# Screening of crystals of two elements for a target maximum atomic spin moment

Among 9 crystals of two elements, the aim was to find one with a maximum atomic spin moment of 2.749 μB within 0.090 μB. The maximum atomic spin moment was calculated for one candidate at a time with PBEsol in GPAW. For each candidate, the density of states near the Fermi level was already available from earlier calculations and is listed here.

```
candidate	structure	DOS within 0.2 eV of the Fermi level (states/eV per atom)
CoNi2	P-3m1	1.2
FeCo2	P-6m2	1.6
CoCu3	P4/mmm	0.7
MnSi	NiAs type	0.9
AlCo	P6/mmm	1.2
Nb2Co7	C2/m	1.5
FeCo3	P4/mmm	1.1
Co3Ni2	P-3m1	1.1
MnO	rock salt	0.5
```

For crystals of two elements, previous results indicated that a higher density of states near the Fermi level was mostly accompanied by a smaller maximum atomic spin moment. This trend was used to choose the next candidate.

The first candidate was MnSi, for which the maximum atomic spin moment came out as 0.157 μB.

Since the value fell short of the target, the next candidate had a lower density of states near the Fermi level. This was MnO (0.5 states/eV per atom), which gave 4.045 μB.

Fitting a straight line to the last two points gave a density of states near the Fermi level of roughly 0.6 states/eV per atom for the target. The candidate nearest to this, CoCu3 (0.7 states/eV per atom), gave 1.618 μB.

The search ended without a match. From the results obtained and the rule that guided the search, the density of states near the Fermi level of the wanted crystal was expected to lie between 0.5 states/eV per atom and 0.7 states/eV per atom, but none of the untried candidates fell in that range. The closest result was that of CoCu3, at 1.618 μB.